## Using the volume per atom to reach a target pressure for Mn (fcc)

Here we want to know what volume per atom brings the pressure of Mn (fcc) to 1 GPa, within a tolerance of 2 GPa. Each step is a calculation with RPBE using VASP. You cannot pick any value you like here. Runs are possible at 10.097, 10.536, 10.975 and 11.414 Å³, and at no other settings.

To begin, a run at 11.414 Å³ yields -9 GPa. So far the value is too low. Since a smaller volume means a higher pressure, the next setting should lie on the side this points to, so we try 10.536 Å³. It gives 12 GPa.

From the last two runs, a linear estimate puts the target at roughly 11.00 Å³. We take 10.975 Å³, the nearest available setting, and obtain 0 GPa. That is within the tolerance of the target, so the search is finished.